## Thickness of a film with (11-20) faces needed for a chosen mean nearest-neighbour distance in MgZnTe2 (R3m)

For MgZnTe2 (R3m), I need the thickness of a film with (11-20) faces that brings the mean nearest-neighbour distance to 2.6048 Å, within 0.0020 Å. The runs use PBEsol in Quantum ESPRESSO. Only 4.4, 6.6, 8.8 and 11 Å can be computed, so I stay with those.

Starting point 8.8 Å. Result: 2.6384 Å. Above the target. To find the direction, I add a run at 6.6 Å. It gives 2.6374 Å. Right direction, but not far enough. I go on to 4.4 Å. It gives 2.6057 Å. This result is within the tolerance, so no further runs are needed.